We ask at which pressure the density of Nb5CN4 (P-6m2) reaches 8.367 g/cm³ within 0.010 g/cm³, and answer this with PBEsol calculations in VASP. We compute this quantity only at 0, 3, 6 and 12 GPa.

Starting at 0 GPa, we obtain a value of 8.224 g/cm³.

With the current value too low, we turn to 6 GPa, because pressure raises the density. This run yields 8.372 g/cm³. This result lies within the tolerance, and the search ends.